Search among crystals that contain germanium for a given band gap

Task: find, among 10 crystals that contain germanium, a crystal whose band gap is 4.5 eV (tolerance 0.2 eV). Method: G0W0@PBEsol, program: VASP, one candidate per run. The crystal structures had been relaxed with LDA beforehand.

For each candidate, the mean atomic mass is already available:

```json
[
  {"candidate": "In2Ge2O7", "structure": "C2/m", "mean atomic mass (u)": 44.3},
  {"candidate": "TiGeO4", "structure": "Immm", "mean atomic mass (u)": 30.7},
  {"candidate": "ZrGeO4", "structure": "Pmmn", "mean atomic mass (u)": 38.0},
  {"candidate": "MgZnGe2O6", "structure": "R3", "mean atomic mass (u)": 33.1},
  {"candidate": "SiGeSe2S2", "structure": "C2", "mean atomic mass (u)": 53.8},
  {"candidate": "GeSnO3", "structure": "Amm2", "mean atomic mass (u)": 47.9},
  {"candidate": "SiGe", "structure": "zinc blende", "mean atomic mass (u)": 50.4},
  {"candidate": "GeO2", "structure": "P3_221", "mean atomic mass (u)": 34.9},
  {"candidate": "SiGe", "structure": "R-3m", "mean atomic mass (u)": 50.4},
  {"candidate": "In2SiGeO7", "structure": "Cm", "mean atomic mass (u)": 40.2}
]
```

Earlier results for crystals that contain germanium show that those with a higher mean atomic mass mostly have a smaller band gap. This guides the choice of the next candidate.

First candidate: GeSnO3, with 2.8 eV. Too low, so a lower mean atomic mass is chosen: In2SiGeO7, at 40.2 u. Result: 4.6 eV. This crystal meets the target 4.5 eV within the tolerance, so it is the one sought. The search ends after two runs.